## Search over pressure for a chosen minimum optical phonon frequency of In2Au (antifluorite)

The task is to find the pressure at which the minimum optical phonon frequency of In2Au (antifluorite) reaches 123.2 cm⁻¹, within 0.6 cm⁻¹. Each run is a PBEsol calculation in Quantum ESPRESSO 7.5. Only the settings 0, 1, 2, 3 and 4 GPa are supported for runs.

The first run, at 0 GPa, gives 118.8 cm⁻¹. With the first run at an end of the range and its value too low, only one direction is left to explore. The workflow continues with 2 GPa: 125.0 cm⁻¹. The linear estimate from the last two runs is about 1.4 GPa. The run at 1 GPa, the closest available setting, gives 121.9 cm⁻¹. Between 1 GPa and 2 GPa the result passes the target of 123.2 cm⁻¹, but both values stay outside the tolerance and no further setting is available. The best result is 121.9 cm⁻¹, at 1 GPa. A straight line through the two results reaches the target at about 1.4 GPa.